The question here is which share of Pt replaced by Au brings the volume per atom of TiPt8 (I4/mmm) to 15.6 Å³ within 0.1 Å³. It is answered with PBEsol calculations in the unnamed plane-wave code. At settings other than 0, 37.5, 50, 87.5 and 100 %, no runs could be done.

We start at 50 %, which gives 15.8 Å³. Too high so far, and with only one run the direction is not known. A second run at 87.5 % gives 16.6 Å³. A straight line through the last two runs reaches the target at about 41 %. The nearest available setting is 37.5 %, which gives 15.6 Å³. This meets the target within the tolerance, which ended the search.